## Pressure as a control parameter for the density of MoSe2 (2H-MoS2 type)

This section determines which pressure brings the density of MoSe2 (2H-MoS2 type) to 11.18 g/cm³ within 0.20 g/cm³, using r2SCAN+rVV10 in the unnamed code. Calculations are available only at -1, 0, 3, 7, 15, 30, 50, 75 and 100 GPa.

A first calculation at 7 GPa yields 7.57 g/cm³.

It is known that pressure raises the density. Given a result that is too low, the search continued with 15 GPa, which gave 8.10 g/cm³.

A straight line through the last two runs reaches the target at about 61.5 GPa. The nearest available setting is 50 GPa, which gives 9.65 g/cm³.

A linear estimate from the last two runs places the target near 84.5 GPa. The closest setting that can be used is 75 GPa, and it yields 10.45 g/cm³.

From a linear estimate through the last two points, the target lies at about 97.8 GPa. The next run therefore uses 100 GPa and gives 11.12 g/cm³.

The result is close enough to 11.18 g/cm³ to lie within the tolerance, so the search stops here.